Number of layers required for a given band gap in MoTeSe (P6_3mc)

The aim is the number of layers giving MoTeSe (P6_3mc) a band gap of 1.370 eV, within 0.070 eV, found by LDA calculations in Quantum ESPRESSO. All structures are those obtained by prior relaxation with rev-vdW-DF2. Values exist only at 1, 2, 3 and 4 layers, with no intermediate settings.

The first run, at 3 layers, gives 0.164 eV. As the value is too low and the trend unknown, a second run at 2 layers yields 0.726 eV. A further step, to 1 layer, yields 1.329 eV. The result matches the target of 1.370 eV within the tolerance, so the search ends after three runs.